**Selecting crystals of space group Amm2 that contain nitrogen by minimum direct gap**

For 12 crystals of space group Amm2 that contain nitrogen, the question is which one has a minimum direct gap of 1.7 eV within 0.1 eV. Runs use PBE+D3(BJ) with VASP 6.6.1, one crystal at a time. For each candidate, the formation energy is known from earlier calculations:

```
candidate,formation energy (eV/atom)
Ga2B4P3N3,-0.0642
AlB5PN5,-0.7487
InAlN2,-0.2359
ScAl2BN4,-0.5356
AlB2N3,-0.7080
In2B4P3N3,0.1483
GaAlN2,-0.5879
MoGeN2F4,-1.4614
Al2GaBN4,-0.4970
AlB7N8,-1.1055
MoSiN2F4,-1.8558
Al2B4PN5,-0.3386
```

The candidates are crystals of space group Amm2 that contain nitrogen. Earlier results for crystals of space group Amm2 that contain nitrogen indicate that a higher formation energy mostly comes with a smaller minimum direct gap, and this guides which candidate is tried.

The first candidate is ScAl2BN4, with a minimum direct gap of 0.7 eV. The result falls short of the target. Next is MoGeN2F4, whose formation energy is lower at −1.4614 eV/atom, and it gives 2.7 eV. The last two results, joined by a straight line, point to a formation energy of about −0.9985 eV/atom. Of the remaining crystals, AlB7N8 (−1.1055 eV/atom) is nearest, with 2.8 eV. AlB7N8 goes against the expected trend and lands further from the target. The formation energy alone does not decide, and the search goes on. The next candidate, AlB2N3, has a higher formation energy of −0.7080 eV/atom and gives 2.7 eV. This is too high, so a crystal with a higher formation energy is next: GaAlN2, with −0.5879 eV/atom. It gives 1.6 eV. The value lies within the tolerance, so this crystal is the answer to the search.